We look for a crystal among 11 crystals that contain selenium whose density is 5.66 g/cm³, to within 0.10 g/cm³. Each candidate is calculated in turn with PBE0, using the unnamed code. To guide the choice, the table below gives the known mean atomic mass of every candidate.

| candidate | structure | mean atomic mass (u) |
|---|---|---|
| SnSe2 | CdI2 type | 92.22 |
| CaSe | CsCl type | 59.52 |
| CdSe | rock salt | 95.69 |
| SnSe | zinc blende | 98.84 |
| MgSe | wurtzite | 51.64 |
| ZnSe | zinc blende | 72.18 |
| MgHgSe2 | P-4m2 | 95.71 |
| Cd2TeSe | P-4m2 | 107.85 |
| PbSe | rock salt | 143.09 |
| PbSe | zinc blende | 143.09 |
| CdSe | zinc blende | 95.69 |

Since earlier results for crystals that contain selenium show that a higher mean atomic mass mostly goes with a higher density, the mean atomic mass serves as a guide in this search.

1. A first calculation, for CdSe (zinc blende), yields 5.50 g/cm³.
2. This is too low, so a crystal with a higher mean atomic mass is next: MgHgSe2, whose mean atomic mass is 95.71 u. It gives 5.71 g/cm³.

It matches the target of 5.66 g/cm³ within the tolerance, and the search stops after two runs.